Which pressure gives Zn3GaInO6 (R3m) a lattice parameter c of 40.878 Å? A deviation of up to 0.050 Å is accepted. The lattice parameter c is calculated with WC in SIESTA. The choice of setting is limited to 0, 3, 6 and 12 GPa.

At 0 GPa, the result is 41.345 Å. The result is too high, and pressure usually shortens the lattice parameters. So 6 GPa is the next setting. It yields 40.886 Å. The target is 40.878 Å, and this result lies within the tolerance. We stop here.